# Looking among crystals of space group P3m1 for one with the wanted c-axis phonon-limited hole mobility at 300 K

Using r2SCAN in VASP, the c-axis phonon-limited hole mobility at 300 K of 9 crystals of space group P3m1 is calculated one at a time until one comes to 24.1 cm²/(V s), within 5.0 cm²/(V s). Mobilities combine HSE06 bands (VASP) with GGA electron–phonon couplings (Quantum ESPRESSO). From earlier calculations, the effective hole mass of each candidate is already known. Here they are:

```
candidate  hole mass (mₑ)
YAgS2                 1.0
YAgSe2                0.5
AlGaInP3              0.3
AlGeP                 0.2
AlGa2As3              0.2
Al2BAs3               0.2
ZnCdTe2               0.3
TiSi2C3               0.6
Al2InAsP2             0.3
```

For crystals of space group P3m1, earlier results suggest that the effective hole mass and the c-axis phonon-limited hole mobility at 300 K mostly move in opposite directions: a larger effective hole mass tends to mean a lower c-axis phonon-limited hole mobility at 300 K. I chose the candidates with this in mind. The first candidate was TiSi2C3, with a c-axis phonon-limited hole mobility at 300 K of 37.4 cm²/(V s). Too high, so the search moved to a larger effective hole mass. The next candidate, YAgS2 with 1.0 mₑ, gave 24.6 cm²/(V s). That matches the target of 24.1 cm²/(V s) within the tolerance, so this is the crystal I was looking for. It took two runs to find it.